I search 10 films that contain nitrogen for an ionisation energy of 4.606 eV ± 0.100 eV, calculating one candidate after another with PBEsol in GPAW 26.7.0. Known mean nearest-neighbour distances from earlier calculations, one per candidate:

```
candidate      crystal structure                    film  mean nearest-neighbour distance (Å)
In4SbPN2(100)                  –  8 Å, Sb at the surface                                2.236
In2AsN(110)                    –   9 Å, N at the surface                                2.288
ScAlN2(110)               P4/mmm                  12.9 Å                                2.089
ZnSiN2(11-20)               R-3m                   7.1 Å                                1.904
NaGeNO(100)               Pca2_1                  11.2 Å                                1.894
TaNO(010)                 P2_1/c                   7.5 Å                                1.966
ZnSnN2(11-20)               P3m1                   5.1 Å                                1.967
Ge2N2O(010)               Cmc2_1                  11.6 Å                                1.792
LaVN2F2(110)                Imma                  10.7 Å                                1.873
Si2CN4(100)                 Aea2                  13.8 Å                                1.490
```

For films that contain nitrogen, earlier results show mean nearest-neighbour distance and ionisation energy mostly moving in opposite directions: a larger mean nearest-neighbour distance usually means a lower ionisation energy. I pick candidates accordingly.

The search begins with ScAlN2(110), with an ionisation energy of 3.686 eV. The result is below the target. Next is ZnSiN2(11-20), whose mean nearest-neighbour distance is smaller at 1.904 Å. It gives 4.600 eV. This is the crystal I was looking for, so the search ends here.